This section searches 16 crystals that contain indium for a crystal with an estimated Vickers hardness of 5.36 GPa, allowing a deviation of 0.10 GPa. Calculations with PET-OMat-S+D3(BJ) in UPET are carried out for one candidate after another.

The table below lists the volume per atom of each candidate, taken from earlier calculations.

| candidate | volume per atom (Å³) |
|---|---|
| Ga3In2P5 (R3m) | 22.301 |
| In2AsP (P3m1) | 27.044 |
| In5As4P (Cm) | 27.954 |
| AlGa2In3P6 (P3m1) | 22.828 |
| Al2InAsP2 (Imm2) | 22.616 |
| Ga2InP3 (P3m1) | 21.936 |
| AlIn4AsP4 (Cm) | 24.870 |
| In4As3P (R3m) | 27.815 |
| AlGaInSb2As (Pm) | 28.761 |
| Al3In2AsP4 (R3m) | 22.749 |
| Al3InN4 (P-43m) | 11.599 |
| Ga4InAsP4 (I-4) | 21.686 |
| In2AsP (Pmn2_1) | 27.018 |
| AlGaIn3AsP4 (Cm) | 23.729 |
| Al2GaInSbAsP2 (Cm) | 24.073 |
| InP (zinc blende) | 25.567 |

Earlier results for crystals that contain indium show that those with a larger volume per atom mostly have a lower estimated Vickers hardness. This guides the choice of candidates.

For the first candidate, In5As4P, the calculated estimated Vickers hardness is 3.97 GPa.

Because the last result is too low, the search moves to a crystal with a smaller volume per atom, namely InP (25.567 Å³). The result is 4.54 GPa.

A straight line fitted to the previous two results reaches the target at a volume per atom of about 22.133 Å³. Of those not yet calculated, Ga3In2P5 (22.301 Å³) comes nearest and yields 5.80 GPa.

Drawing a straight line through the two most recent results points to a volume per atom near 23.442 Å³. Among the crystals left, AlGaIn3AsP4, at 23.729 Å³, is nearest, and its result is 5.31 GPa.

This is close enough to the target of 5.36 GPa, and the search among the crystals ends here.